Finding a crystal with a chosen mean nearest-neighbour distance among crystals that contain tin

LDA calculations in SIESTA, one candidate at a time, are used to find which of 13 crystals that contain tin has a mean nearest-neighbour distance of 2.7213 Å to within 0.0300 Å. Known mean atomic mass of each candidate:

```
candidate      structure  mean atomic mass (u)
GeSn3C2             P3m1                    75
SnSe           rock salt                    99
CuAuSn2             Imm2                   124
Zn2SiSnP4            I-4                    50
Ta3SnS8             Imm2                    77
CaCdCu2Sn4O8        I4mm                    55
SnSe              I4/mmm                    99
Ge3Sn3Te3Se2S         Cm                    96
Ba2GeSnO6         P4/mmm                    56
Ge2Sn2SeS7          P3m1                    57
CuAgHgSnSe4          I-4                   101
CuSn              P6/mmm                    91
LiZnAuSn           F-43m                    97
```

For crystals that contain tin, earlier results link mean atomic mass and mean nearest-neighbour distance: where the mean atomic mass is higher, the mean nearest-neighbour distance is mostly larger as well. This sets the order of the search. First candidate: SnSe (rock salt), mean nearest-neighbour distance 2.9748 Å. Too high, so a crystal with a lower mean atomic mass is next: Ta3SnS8 (mean atomic mass 77 u). It gives 2.4604 Å. A straight line through the last two results puts the target at a mean atomic mass of about 88 u. Nearest remaining: CuSn (91 u), which gives 2.6698 Å. A linear estimate puts the target at a mean atomic mass of about 94 u. Ge3Sn3Te3Se2S comes nearest with 96 u and yields 2.8225 Å. After four runs, no crystal was found. The search rule and the results point to a mean atomic mass from 91 u to 96 u. No remaining candidate lies in that window. Closest so far: CuSn, with 2.6698 Å.